Which share of Ge replaced by Sb gives SiGe7 (R3) the right density of states near the Fermi level

We want to find the share of Ge replaced by Sb at which SiGe7 (R3) has a density of states near the Fermi level of 0.28 states/eV per atom, give or take 0.01 states/eV per atom. To get there, we run PBEsol in GPAW. We can only run it at 0, 3.57, 7.14 and 14.29 %, so those are the settings to pick from.

At 0 %, the result is 0.20 states/eV per atom. Here the first run already used the outermost setting and landed too low. With only one side left to try, we take 7.14 %, and the result is 0.30 states/eV per atom. The target lies between the results at 0 % and 7.14 %, so we try 3.57 %, which sits between them. It gives 0.25 states/eV per atom. So the search ends without a match. The settings 3.57 % and 7.14 % sit next to each other and bracket 0.28 states/eV per atom, yet both miss the tolerance. The best we have is 7.14 % with 0.30 states/eV per atom, and interpolating linearly puts the target at roughly 5.7 %.